**Transverse speed of sound of Sn2Bi2O7 (Fd-3m) as a function of share of Bi replaced by Sb**

Using SevenNet with SevenNet-0, we search for the share of Bi replaced by Sb that brings the transverse speed of sound of Sn2Bi2O7 (Fd-3m) to 3.15 km/s within 0.01 km/s. Calculations are available only at 25, 50, 75 and 100 %.

At 75 %, the result is 3.05 km/s. A second point is needed, as the value is too low and its trend unknown. At 25 %, it is 2.90 km/s. The last step moved the wrong way. The next run, at 100 %, gives 3.15 km/s. This satisfies the tolerance, and the search is complete after three runs.